Calculations with PBE in SIESTA are used to determine the biaxial strain in the (0001) plane at which Fe4Si3Ge (R3) attains a strain normal to the plane of -1.198 %, to within 0.100 %. Runs are possible at no settings other than -2, -1, +1 and +2 %, so the question can be answered only to within the spacing of this set.

The search opens with a run at +1 %, which gives -0.614 %. It is known that a crystal that is stretched in a plane usually gets thinner across it. With the current value too high, this fixes the side on which the search must continue, and the run with +2 % returned -1.220 %. The result falls within the tolerance of the target, and the search is complete after two runs. The setting that gives exactly -1.198 % lies, by interpolation between the runs, at about +1.96 %.